**Finding a target Young's modulus among crystals that contain gallium**

We search 9 crystals that contain gallium for a Young's modulus of 76.0 GPa within 4.0 GPa, running MACE-MPA-0 in MACE 0.3.16 on one candidate after another.

The table below lists the mean nearest-neighbour distance of each candidate from earlier calculations.

```
candidate,structure,mean nearest-neighbour distance (Å)
GaInBi2O6,P-6m2,2.115
HfGa2Co2,I4/mmm,2.448
Al2Ga2InAs2P3,Cm,2.419
Al3Ga3AsP5,P3m1,2.394
Al2Ga2In4Sb3As5,Amm2,2.591
AlGaSbP,P222_1,2.474
GaAu5P,P4/mmm,2.715
Sc3Ga2InN6,C2/m,2.171
BeAlGaO4,P2_1/m,1.729
```

Among crystals that contain gallium, those with a larger mean nearest-neighbour distance mostly have a lower Young's modulus, according to earlier results. We use this to choose the next candidate.

Starting with GaAu5P, we obtain 20.7 GPa. To raise the value, we pick a crystal with a smaller mean nearest-neighbour distance, AlGaSbP at 2.474 Å. It gives 85.5 GPa. Above target. Next comes Al2Ga2In4Sb3As5, with a larger mean nearest-neighbour distance (2.591 Å), and the result is 60.0 GPa. The search ends without a match. The results so far and the search rule put the wanted crystal at a mean nearest-neighbour distance between 2.474 Å and 2.591 Å, but no untried candidate falls in that range. The closest result belongs to AlGaSbP, at 85.5 GPa.